The task is to find the pressure at which TaN (WC type) has a lattice parameter a of 2.9176 Å. A deviation of 0.0020 Å is allowed. Each run is a calculation with PBE, done in VASP. Calculations are available only at 0, 3, 6 and 12 GPa.

Start with 3 GPa. The calculation returns 2.9425 Å. We have a value that is too high. It is known that pressure usually shortens the lattice parameters. This points to 12 GPa as the next setting. That run gives 2.9173 Å.

The target of 2.9176 Å is reached within the tolerance. The search ends after two runs. For exactly 2.9176 Å, interpolation between the runs gives about 11.89 GPa.